**Using the pressure to bring the band gap of MoTe2 (P6_3/mmc) to a wanted value**

The task in this exercise is to find the pressure that brings the band gap of MoTe2 (P6_3/mmc) to 0.61 eV, to within 0.01 eV, using PBEsol as implemented in GPAW. These values were computed on structures relaxed beforehand with rev-vdW-DF2. Calculations are available only at the following settings: 0, 0.5, 1 and 1.5 GPa.

The first run, at 0 GPa, gives 0.69 eV.
Our first choice was an extreme setting, and it produced a value that is too high. Only one side of the range is left to search. Running 1 GPa gives 0.61 eV.
We have reached the target of 0.61 eV within the tolerance, so we stop.